# Finding the strain along [010] under uniaxial stress that gives Sc5InN6 (P2/m) a set minimum optical phonon frequency

The task was to find the strain along [010] under uniaxial stress that brought the minimum optical phonon frequency of Sc5InN6 (P2/m) to 117.95 cm⁻¹, within 0.70 cm⁻¹. Calculations were done with MACE-MPA-0 in MACE. The search was limited to the settings for which runs were possible, namely -2, -1, 0, +1 and +2 %.

At 0 %, the first result was 121.49 cm⁻¹. As the value was too high and the direction unclear, we made a second run at +2 %. The result was 114.32 cm⁻¹. A straight line through the last two runs reached the target at about +1.0 %. The nearest available setting was +1 %, which gave 117.88 cm⁻¹. It was within the tolerance, so the search stopped there.